The workflow varies the share of Te replaced by S for FeTe2 (Pa-3). It stops when the calculated mean nearest-neighbour distance is within 0.02 Å of 2.35 Å. All runs use PBE in VASP 6.6.1. Runs are possible only at the following settings: 0, 12.5, 62.5, 87.5 and 100 %.

The first run is at 87.5 %. It gives 2.26 Å.

The target is higher than this result. A second point is needed to find the direction. At 100 %, the value is 2.21 Å.

Fitting a straight line to the last two runs gives an estimate of 65 %. The run is made at 62.5 %, the nearest available setting. The result is 2.35 Å.

The result is close enough to the target. The search finishes after three runs.

All runs from this workflow are collected in the following table. They appear in the order of execution.

| share replaced (%) | mean nearest-neighbour distance (Å) |
|---|---|
| 87.5 | 2.26 |
| 100 | 2.21 |
| 62.5 | 2.35 |